Searching crystals that contain hydrogen for a wanted maximum zone-centre phonon frequency without LO shift

Using PBEsol in SIESTA, we calculate the maximum zone-centre phonon frequency without LO shift of 17 crystals that contain hydrogen one at a time until one comes to 833.9 cm⁻¹, within 40.0 cm⁻¹. From earlier calculations, the mean nearest-neighbour distance of each candidate is already known, and the table below lists these values.

\begin{tabular}{lr}
\hline
candidate & mean nearest-neighbour distance (Å) \\
\hline
NaHF2 (R-3m) & 1.439 \\
BaSiBH (P3m1) & 1.800 \\
YH2Cl (P6/mmm) & 2.293 \\
InH2F (P4/mmm) & 1.956 \\
LuH2Cl (P6/mmm) & 2.225 \\
Ca2ZnH6 (I4/mmm) & 1.969 \\
BaYSiH (P-6m2) & 2.581 \\
AgHF2 (R-3m) & 1.478 \\
LaH2 (fluorite) & 2.424 \\
VH2 (fluorite) & 1.807 \\
CsSrH3 (cubic perovskite) & 2.604 \\
K2LiFeH6 (P4/mmm) & 1.923 \\
GaH2F (P4/mmm) & 1.781 \\
ZrH2 (fluorite) & 2.064 \\
LuH2 (fluorite) & 2.146 \\
Ca2CdH6 (I4/mmm) & 2.067 \\
NaHO (P2\_1/m) & 1.428 \\
\hline
\end{tabular}

Previous results for crystals that contain hydrogen point to a simple trend, in which those with a larger mean nearest-neighbour distance mostly have a lower maximum zone-centre phonon frequency without LO shift. The choice of candidates follows this trend.

1. The first candidate is GaH2F, and its maximum zone-centre phonon frequency without LO shift comes out as 1713.0 cm⁻¹.
2. The result is above the target, so we pick a crystal with a larger mean nearest-neighbour distance. YH2Cl, at 2.293 Å, gives 1339.0 cm⁻¹.
3. The value is too high. BaYSiH has a larger mean nearest-neighbour distance, namely 2.581 Å, so it comes next, giving 829.4 cm⁻¹.

BaYSiH meets the target with 829.4 cm⁻¹, after three runs.